The goal is a density of 5.76 g/cm³ for ZnO (wurtzite), within 0.01 g/cm³. We look for the biaxial strain in the (0001) plane that gives it. The runs use PBEsol in Quantum ESPRESSO. The catch is that runs exist for -1.5, -1, -0.5 and 0 % and for nothing in between.

Start with 0 %. The value comes out at 5.73 g/cm³. The value came out too low. What we know is that stretching a crystal usually lowers its density. So -0.5 % is the sensible next step. It gives 5.76 g/cm³. That is close enough to the target. The search took two runs.